The aim is to find the share of N replaced by P at which the density of AlN (wurtzite) reaches 2.691 g/cm³, within 0.050 g/cm³. Calculations with PBEsol in VASP are used to answer this. Only the settings 0, 16.7, 66.7, 83.3 and 100 % were available for the runs.

Starting from 83.3 %, the first result is 2.500 g/cm³.

The first value lies below the target, but with only one point the direction is unclear. A second run at 100 % gives 2.351 g/cm³.

From the last two runs, a linear estimate puts the target at about 62 %. The closest setting available is 66.7 %, and there the result is 2.660 g/cm³.

This meets the target of 2.691 g/cm³: at 66.7 %, the value is 2.660 g/cm³, reached after three runs.